**Screening crystals of space group P-3m1 that contain antimony for maximum zone-centre phonon frequency without LO shift**

The target is a maximum zone-centre phonon frequency without LO shift of 341.4 cm⁻¹, within 7.0 cm⁻¹, among 14 crystals of space group P-3m1 that contain antimony. Each candidate is calculated in turn with PET-OMat-S, using UPET. Known values of the volume per atom from earlier calculations are collected for all candidates here.

```
candidate    volume per atom (Å³)
CuAgSb2                     22.16
Mn3Ga2Co6Sb                 12.26
MgSb2C2                     18.89
NiAgSb2                     20.89
CrFeSb2                     18.84
CaMn2Sb2                    26.74
Mn3In2Co6Sb                 13.36
MnWSb2                      21.09
CaMg2Sb2                    28.88
Bi2SbTe3                    31.98
Bi2SbS3                     24.68
BaSrIn4Sb4                  36.04
Mn3Al2Co6Sb                 12.19
YbAl2Sb2                    25.38
```

Earlier results for crystals of space group P-3m1 that contain antimony show that those with a larger volume per atom mostly have a lower maximum zone-centre phonon frequency without LO shift. This guides the choice among the candidates. The search opens with Bi2SbTe3, whose maximum zone-centre phonon frequency without LO shift comes out as 113.0 cm⁻¹. With the result too low, CrFeSb2 is chosen for its smaller volume per atom of 18.84 Å³. It returns 226.2 cm⁻¹. The value is below the target. A candidate with a smaller volume per atom, Mn3Al2Co6Sb at 12.19 Å³, gives 340.1 cm⁻¹. That value meets the target of 341.4 cm⁻¹, so this crystal is the one looked for.